# Finding the strain along [001] under uniaxial stress that gives Ga2SbAs (P-4m2) the wanted transverse strain

The question is simple to state: what strain along [001] under uniaxial stress gives Ga2SbAs (P-4m2) a transverse strain of 0.158 %, to within 0.030 %? Calculations with PBE in Quantum ESPRESSO provide the answer. I can only run the calculation at the following settings: -1, -0.5, +0.5 and +1 %.

My first run is at -1 %. The result is 0.308 %.
My result is too high at this point. Since a crystal that is stretched in one direction usually shrinks across it, the next setting should be +0.5 %. It gives -0.148 %.
A linear estimate based on the last two runs gives about -0.51 %. Since -0.5 % is the nearest setting available, I run it and find 0.151 %.
With this I have reached 0.158 % within the tolerance, after three runs in all.